The density of Ta2NbSi6 (C222) is to be brought to 7.90 g/cm³, within 0.01 g/cm³, by adjusting the strain along [010] under uniaxial stress. Each run is a PET-MAD-S 1.6 calculation in UPET. The available runs are limited to the settings -1.2, 0, +1.2 and +2.4 %.

A first run at -1.2 % gives 8.10 g/cm³. The search has so far produced a value that is too high. Because stretching a crystal usually lowers its density, it proceeds to 0 %, where the result is 8.03 g/cm³.

From the last two runs, a linear estimate puts the target at about +2.2 %. At +2.4 %, the nearest setting to this, the result is 7.90 g/cm³. The setting +2.4 % gives 7.90 g/cm³, which meets the target. In all, three runs were needed.